For As2Te3 (single layer), the strain along a shortest lattice vector under uniaxial stress yielding a band gap of 1.09 eV to within 0.01 eV is sought. HSE06 calculations with the unnamed code are used for this purpose. The geometries used here were obtained from an earlier relaxation with PBEsol. The accessible settings were limited to -1.5, -0.75, 0, +0.75 and +1.5 %, and no intermediate values were considered.

At 0 %, a value of 1.01 eV is obtained.

This falls short of the target, and with only one run available the direction of change is unknown. A run at -1.5 % gives 1.09 eV.

This result is within the tolerance, so the search was concluded.